Determination of the biaxial strain in the (001) plane that sets the minimum direct gap of PbTiO3 (P4mm)

The task is to find the biaxial strain in the (001) plane at which the minimum direct gap of PbTiO3 (P4mm) reaches 2.506 eV, within 0.030 eV. This is determined by calculations with PBEsol in VASP 6.6.1. Calculations are available only at the following settings: -1, 0, +1 and +2 %.

A first calculation at 0 % yields 2.180 eV.

This is below the target. Since one run does not show which direction to take, a second run is made at −1 %. It gives 2.517 eV.

The result is within the tolerance, so no further runs are needed. Total: two runs.

An interpolation between the runs places the exact value of 2.506 eV near −0.97 %.